### Matching a target density within crystals of four elements

I want to find which of 10 crystals of four elements has a density of 8.31 g/cm³, within 0.30 g/cm³. I calculate the density one candidate at a time with PBEsol in VASP 6.6.1.

For each candidate the table gives the known mean atomic mass.

```
candidate           mean atomic mass (u)
ZnFe2Co4Si (R-3m)                     55
ZrTi2NbSi4 (Pm)                       49
HfTi2Pb3O9 (Pmm2)                     69
K4SrSe2I2 (P4/mmm)                    73
Zr2TiGeO8 (I-4)                       36
Al2Ga2SbAs3 (C2)                      67
Hf8B3NO4 (R-3m)                       96
Bi4P4TeS5 (P2/m)                      89
MgPbSeS (P-6m2)                       86
FeNiPdPt (P2/m)                      104
```

For crystals of four elements, earlier results suggest that the density is mostly higher when the mean atomic mass is higher. I pick the next candidate with this in mind.

The first run, on Zr2TiGeO8, gives 5.67 g/cm³. Too low, so I move to a higher mean atomic mass and pick ZnFe2Co4Si (55 u). The result is 8.45 g/cm³. The result is close enough to 8.31 g/cm³, which makes this the crystal I was after.